**Picking one of the crystals of space group C2 by its effective electron mass**

Here we ask which of 15 crystals of space group C2 comes within 0.060 mₑ of an effective electron mass of 0.551 mₑ. Calculations with PBE in GPAW are run for one candidate after another. For the geometry, we relied on structures that had already been relaxed with PBEsol. Earlier calculations provide the band gap of every candidate, as listed here.

```json
[
  {"candidate": "CdHgSnSe2S2", "band gap (eV)": 0.9},
  {"candidate": "SiCO4", "band gap (eV)": 4.8},
  {"candidate": "Si2GeS6", "band gap (eV)": 1.8},
  {"candidate": "TiGe2O6", "band gap (eV)": 4.2},
  {"candidate": "LiAgP2S6", "band gap (eV)": 1.2},
  {"candidate": "Ga3In5Se8", "band gap (eV)": 0.4},
  {"candidate": "Al3InCd2Se8", "band gap (eV)": 1.8},
  {"candidate": "ScGa2InB4N8", "band gap (eV)": 2.6},
  {"candidate": "Si3CO8", "band gap (eV)": 6.0},
  {"candidate": "AlGa2SbAs2", "band gap (eV)": 0.6},
  {"candidate": "Zn2Cd2Te3Se", "band gap (eV)": 0.9},
  {"candidate": "LiAl4Ag3O8", "band gap (eV)": 1.3},
  {"candidate": "Hf2Se3S", "band gap (eV)": 1.7},
  {"candidate": "Al3In2As5", "band gap (eV)": 1.0},
  {"candidate": "SiGe2S6", "band gap (eV)": 1.6}
]
```

Among crystals of space group C2, a larger band gap usually goes with a larger effective electron mass, according to earlier results. This helps us decide which candidate to try next.

Starting with LiAl4Ag3O8, we find an effective electron mass of 0.440 mₑ.

The value lies below the target, so we turn to SiGe2S6, whose band gap of 1.6 eV is larger. It comes out at 0.534 mₑ.

That makes this crystal the one we wanted, and the search is done.